We sought the pressure at which the effective electron mass of La2AlGaO6 (R-3) reaches 0.88 mₑ, within 0.01 mₑ, using PBEsol calculations in CP2K. All calculations were carried out on structures that had been relaxed beforehand using PBE. Runs can be carried out only at 5, 10, 15 and 20 GPa, with no intermediate settings.

Starting at 20 GPa, we obtain 0.82 mₑ. With the first run placed at one end of the range of settings and its result too low, all remaining candidates lie on a single side. Among them, 10 GPa comes next, and it gives 0.97 mₑ. A straight line through the last two runs reaches the target at about 16.0 GPa. The nearest available setting is 15 GPa, which gives 0.88 mₑ. Since this is within the tolerance, the search is complete after three runs.